**Searching among films with (110) faces that contain platinum for a crystal with a set maximum atomic spin moment**

Goal: one of 8 films with (110) faces that contain platinum with a maximum atomic spin moment of 2.04 μB, within 0.05 μB. Candidates are calculated singly with PBEsol in FLEUR MaX-R8.1. For the structures, I used the result of a relaxation with PBE done before these runs. The table gives the density of states near the Fermi level of each candidate, taken from earlier calculations.

| candidate | crystal structure | film | DOS within 0.2 eV of the Fermi level (states/eV per atom) |
|---|---|---|---|
| Ni2CuPt(110) | – | 8 Å, Cu at the surface | 1.542 |
| Al3Co5Pt2(110) | – | 10 Å, Pt at the surface | 1.029 |
| NiPt(110) | – | 8 Å, Pt at the surface | 1.675 |
| FeCoPt2(110) | Pmmm | 4.4 Å | 1.087 |
| CoPt(110) | P4/mmm | 11.4 Å | 1.319 |
| CoNiPt2(110) | Pmmm | 8.7 Å | 1.256 |
| Ni2AuPt(110) | – | 8 Å, Au at the surface | 1.479 |
| Ni5Pt2(110) | – | 9 Å, Pt at the surface | 1.766 |

In earlier results for films with (110) faces that contain platinum, the maximum atomic spin moment mostly went down when the density of states near the Fermi level went up. This guides the search. The first candidate is Ni5Pt2(110), with a maximum atomic spin moment of 0.76 μB. Since this falls short, the next candidate should have a lower density of states near the Fermi level. I choose CoPt(110), at 1.319 states/eV per atom, and get 2.07 μB. With this crystal the search is complete after two runs.